A value of the share of Ge replaced by Si is sought for which Ge2N2O (Cmc2_1) has a volume per atom of 12.851 Å³, within 0.090 Å³. The volume per atom is calculated with PBEsol using VASP. No settings other than 0, 25, 50, 75 and 100 % are available for runs.

A first calculation is made at 75 %, with the result 12.411 Å³. The value is below the target, and the direction of change is not yet known, so 25 % is tried next. It gives 13.354 Å³. On a straight line through the last two results the target lies near 52 %. This is approximated by 50 %, which gives 12.889 Å³. The result agrees with the target, 12.851 Å³, to within the tolerance. The search is therefore stopped.